Which biaxial strain in the (0001) plane brings the minimum direct gap of Na3LiS4 (P3m1) to 1.195 eV, give or take 0.010 eV? The answer comes from PBEsol+D3(BJ) calculations in SIESTA. At present, the runs are limited to -2, -1, 0, +1 and +2 %.

The first run, at 0 %, gives 1.138 eV. The value is below the target. With only one run, the direction is not yet known, so +2 % is tried next and gives 1.250 eV. A linear estimate from the previous two runs gives about +1.0 %. Next comes +1 %, the nearest available setting, with 1.197 eV. With the target of 1.195 eV met within the tolerance, the search ends.